**Screening point defects in crystals that contain oxygen by change in volume per atom**

Calculations with PET-OMat-S in UPET 0.3.1 are used to find which of 12 point defects in crystals that contain oxygen reaches a change in volume per atom of 5.04 %, within 0.30 %. We go through the candidates one by one.

Earlier calculations give the distance to the site's neighbours of each candidate. The table below lists these values.

| candidate | crystal structure | defect | mean distance to neighbours (Å) |
|---|---|---|---|
| ZrO2 | Pca2_1 | N-doped, cell of 24 atoms | 2.179 |
| Zr2TiGeO8 | Pmmm | 16.7% La | 2.320 |
| BaSnO3 | cubic perovskite | 25% Fe | 2.067 |
| KZn2BBr2O3 | R32 | Cd-doped, cell of 63 atoms | 2.195 |
| PbTiO3 | P4mm | Ge-doped, cell of 30 atoms | 2.446 |
| ScAlGa2O6 | R3 | In-doped, cell of 40 atoms | 2.166 |
| TiGeO4 | Cmmm | V-doped, cell of 24 atoms | 1.964 |
| LiNbO3 | R3c | Ru-doped, cell of 40 atoms | 1.986 |
| Ba2TiSnO6 | Amm2 | 16.7% F | 2.306 |
| Li2ZrO3 | C2/c | Zn-doped, cell of 36 atoms | 2.198 |
| Zr3HfO8 | Amm2 | Nb-doped, cell of 24 atoms | 2.009 |
| SrTiO3 | cubic perovskite | 12.5% Gd | 2.152 |

We can make use of earlier results for point defects in crystals that contain oxygen. In those, the distance to the site's neighbours and the change in volume per atom mostly rise together, so a larger distance to the site's neighbours points to a larger change in volume per atom.

We start the search with V-doped TiGeO4 and obtain −0.53 %. The value is below the target. We therefore choose Cd-doped KZn2BBr2O3, which has a larger distance to the site's neighbours of 2.195 Å, and obtain 1.04 %. We are below the target, so the next crystal should have a larger distance to the site's neighbours. Zr2TiGeO8 with 16.7% La fits, with 2.320 Å, and gives 3.46 %. Drawing a straight line through the last two results, we expect the target near a distance to the site's neighbours of 2.402 Å. The closest remaining candidate is Ge-doped PbTiO3 at 2.446 Å, and it gives 5.19 %. That value is near enough to the target, and we stop here with this crystal.